Screening crystals that contain zirconium by mean nearest-neighbour distance

This section looks for a mean nearest-neighbour distance of 2.73 Å among 16 crystals that contain zirconium, with a tolerance of 0.03 Å. Calculations use LDA in SIESTA and are done one by one. We already have the mean atomic mass for every candidate, as follows.

```
candidate	structure	mean atomic mass (u)
Zr2HfWSi4	Pm	82.14
Zr4HfN5	R-3m	61.34
Zr4TiN5	R-3m	48.28
ZrTiSi4	F222	41.91
ZrHfIrP	Pm	123.23
ZrHgSeO2	P4/mmm	80.56
ZrS2	P2_1/c	51.78
ZrCo2	cubic Laves	69.70
ZrHfTe2Se2	C2/m	113.81
ScZrMnCo	P4mm	62.51
ZrHfTiNbO8	P2	44.87
ZrSi	Cmmm	59.65
Zr3Si3N8	R-3m	33.57
ZrHfTi2N4	Pmmm	52.68
Mg2ZrO4	Imma	29.12
ZrVC2	R-3m	41.55
```

In earlier results for crystals that contain zirconium, mean atomic mass and mean nearest-neighbour distance mostly rise together. We pick candidates with this in mind.

A first calculation on Zr3Si3N8 gives 1.89 Å. To bring the value up, a crystal with a higher mean atomic mass is chosen. This is ZrHfTe2Se2 (113.81 u), which gives 2.70 Å. This crystal matches the target. No further candidates are needed.